To find which of 9 crystals that contain aluminium reaches a density of 4.471 g/cm³ within 0.200 g/cm³, we ran PBE calculations in the unnamed plane-wave code, one candidate at a time.

We used the known mean atomic mass of the candidates, listed here.

| candidate | structure | mean atomic mass (u) |
|---|---|---|
| MnAl3 | Fm-3m | 34 |
| Al3Co2Ru | P4/mmm | 50 |
| BeAlS3 | P6/mmm | 26 |
| Al2Cu | Cmcm | 39 |
| Cs2Ta2AlPt | P4/mmm | 142 |
| AlH4 | P4/mmm | 6 |
| Al3GaSb4 | I-42m | 80 |
| ScAl2N3 | Cmmm | 23 |
| NbAl2F3 | P-6m2 | 34 |

Earlier results for crystals that contain aluminium showed that those with a higher mean atomic mass mostly have a higher density. This guided the choice of candidates.

The search began with ScAl2N3. Its density was 2.887 g/cm³. The result fell short of the target, so we went to Al3Co2Ru, whose mean atomic mass of 50 u is higher. It gave 6.737 g/cm³. This was too high, so a crystal with a lower mean atomic mass came next: BeAlS3, whose mean atomic mass is 26 u. It gave 2.116 g/cm³. A straight line through the last two results put the target at a mean atomic mass of about 38 u. The nearest remaining candidate was Al2Cu (39 u), which gave 4.406 g/cm³. So this was the crystal in question, found after four runs.